Among 14 crystals of space group I4/mmm that contain tungsten, I looked for one with a density of 16.7 g/cm³, within 0.5 g/cm³, calculating the density with PBE in the unnamed code for one candidate at a time.

Below is the mean atomic mass of every candidate, which did not need to be calculated:

| candidate | mean atomic mass (u) |
|---|---|
| WSi4B | 51.2 |
| W3Bi | 190.1 |
| TiW2 | 138.5 |
| Zr2W5B | 139.1 |
| Cd3W | 130.3 |
| AlW3 | 144.6 |
| W2MoGe6 | 99.9 |
| Ta2W3 | 182.7 |
| Ta4W | 181.5 |
| WCl4F2 | 51.9 |
| WMo3 | 117.9 |
| RuW2 | 156.2 |
| W5C | 155.2 |
| Ti2WSi4 | 56.0 |

Earlier results for crystals of space group I4/mmm that contain tungsten show that those with a higher mean atomic mass mostly have a higher density. I used this to guide the choice of candidates.

I began with WCl4F2, whose density came out as 2.7 g/cm³. To bring the value up, the next crystal needed a higher mean atomic mass. I took W3Bi, with 190.1 u, and the result was 17.6 g/cm³. On a straight line through the two latest results, the target corresponds to a mean atomic mass of about 181.8 u. Among the remaining crystals, Ta4W is closest at 181.5 u. It gave 16.9 g/cm³. This crystal is therefore the one sought, found after three runs.